I wanted to find the share of Ta replaced by Nb at which TaNO (C2/m) has a density of 5.60 g/cm³ (tolerance 0.20 g/cm³), so I ran MACE with MACE-MPA-0 at several settings. Any run I do has to be at one of 0, 25, 75 and 100 %, as no other settings are possible.

My first run, at 100 %, gave 4.81 g/cm³. The value from my first run was too low, and that run had used the last setting available in that direction. That left one side only, so I tried 75 % and got 5.71 g/cm³. This is close enough to 5.60 g/cm³, and the search ended with that run.